# Target lattice parameter a of Ba2TiSnO6 (P4/mmm): scan over pressure

The task was to find the pressure at which the lattice parameter a of Ba2TiSnO6 (P4/mmm) reached 4.089 Å, within 0.005 Å. This was answered with calculations using SevenNet-l3i5 in SevenNet 0.13.0. Only the settings 0, 3, 6, 9 and 12 GPa were accessible to the calculations.

We started at 9 GPa, which gave 4.045 Å. The result was too low, and it is known that pressure usually shortens the lattice parameters. The search therefore moved to 3 GPa, which gave 4.092 Å. With this result inside the tolerance, the search was complete after two runs.